# Finding the strain along [0001] under uniaxial stress at which Sc2Al2In3N7 (R3m) reaches the wanted minimum direct gap

The question here is at which strain along [0001] under uniaxial stress the minimum direct gap of Sc2Al2In3N7 (R3m) reaches 2.35 eV, within 0.01 eV. I answered it with r2SCAN calculations in VASP 6.6.1. I should say that runs are possible at 0, +0.5, +1 and +1.5 % and at nothing in between.

The first setting tried was 0 %, and it gave 2.51 eV. Next comes +0.5 %, with a result of 2.45 eV. The reason for this choice is that the first run, at an end of the available settings, gave a value that was too high, which leaves only one side open. Drawing a straight line through the last two results puts the target at roughly +1.33 %. The closest setting I could use was +1.5 %, and it gave 2.33 eV. The results at +0.5 % and +1.5 % bracket the target, so the next run was at +1 %. It gave 2.39 eV. The two neighbouring settings +1 % and +1.5 % give results on either side of 2.35 eV, and neither is within the tolerance. The better of them is +1.5 %, with 2.33 eV. A straight line between the two results meets the target at about +1.33 %, which falls between the available settings.